Task: set the biaxial strain in its plane so that the mean nearest-neighbour distance of TiS2 (single layer) is 2.432 Å, within 0.001 Å. Method: r2SCAN. Program: VASP. Calculations can be done at 0, +1, +2 and +3 % and at no other setting.

The search starts at 0 %. The result is 2.424 Å. Result so far: too low. From physics, stretching a crystal usually moves its atoms apart. The search therefore continues with +1 %, which gives 2.432 Å. The target 2.432 Å is met within the tolerance. The search ends here.